## Crystals of space group Cmc2_1 screened by band gap

Target: a band gap of 1.07 eV within 0.10 eV. Candidates: 10 crystals of space group Cmc2_1. Calculations: HSE06@PBE, GPAW 26.7.0, one at a time. Structures: relaxed with PBEsol before these calculations.

The mean atomic mass of each candidate is already known:

```
candidate	mean atomic mass (u)
Ba2Nb2O7	52
Ba2InSbTe5	128
RbYCdAs2	87
Cs2S3	72
B3P2N	18
Cs2Se3	101
K2SiO3	26
Ba2CdAs2	107
Cs2Te3	130
MgGeO2	32
```

Earlier results for crystals of space group Cmc2_1 show that those with a higher mean atomic mass mostly have a smaller band gap. This guides the choice among the candidates.

First candidate: Ba2Nb2O7, with a band gap of 4.52 eV.

Since the last result is too high, the next candidate has a higher mean atomic mass: Cs2Te3, at 130 u, giving 0.96 eV.

The last two results, joined by a straight line, place the target near a mean atomic mass of 128 u. Ba2InSbTe5, with 128 u, comes nearest and gives 1.05 eV.

This crystal is the one sought, and the search ends.